Using r2SCAN in the unnamed plane-wave code, I searched for the pressure at which SiGe6C5 (Cm) has a lattice parameter b of 3.011 Å, within 0.005 Å. The available runs are at 0, 4, 8 and 12 GPa, and computing at any other setting was not possible.

First try: 0 GPa, which gives 3.103 Å. The value so far is too high. Since pressure usually shortens the lattice parameters, the next setting to try is 8 GPa, which gave 3.036 Å.

From a linear estimate through the last two runs, the target should be near 11.0 GPa. The closest available setting, 12 GPa, gives 3.008 Å. That is within tolerance of the target, so the search stops here.